### Matching a desired Debye temperature within a set of crystals of three elements

We want to find, among 10 crystals of three elements, one whose Debye temperature is 776.4 K to within 10.0 K. Each candidate is calculated in turn with PET-OMat-S in UPET. Earlier calculations provide the volume per atom of each candidate, and we list these values here.

```
candidate,structure,volume per atom (Å³)
TiSnS4,Imma,22.35
Nb3VB4,Pm,11.03
Ta3Nb2Ru5,P2/m,16.06
LiPSe2,C2/m,21.59
In3P2N,P3m1,22.82
FeNiSi4,R-3m,13.06
MnFe2Co,P2/m,11.32
TaNb2P3,P2/m,16.52
Fe2CoNi,Cmmm,11.24
TiInN2,P4/mmm,11.47
```

Earlier results help here. Among crystals of three elements, those whose volume per atom is larger mostly have a Debye temperature that is lower, and this guides the choice.

The search opens with LiPSe2, whose Debye temperature is 218.1 K.

This is too low, so we turn to a crystal with a smaller volume per atom: Nb3VB4, with 11.03 Å³. It gives 772.6 K.

This is the crystal that was sought, so the search ends here.